It was to be found at which pressure the Fermi velocity of In2Cu (CdI2 type) comes to 11.121 ×10⁵ m/s, within 0.008 ×10⁵ m/s. For this, calculations were run with PBE+D3(BJ) in CP2K 2026.2. The settings at which runs are possible are limited to 0, 1, 2 and 4 GPa.

At 0 GPa, the first run gave 11.060 ×10⁵ m/s. Since the first run already used an extreme setting and its value came out too low, the search could only continue in one direction. The next run was made at 2 GPa, which gave 11.146 ×10⁵ m/s.

From a straight line through the last two runs, the target is expected at about 1.4 GPa. The closest available setting is 1 GPa, and it gave 11.119 ×10⁵ m/s. The target of 11.121 ×10⁵ m/s is met within the tolerance, so no further runs were needed.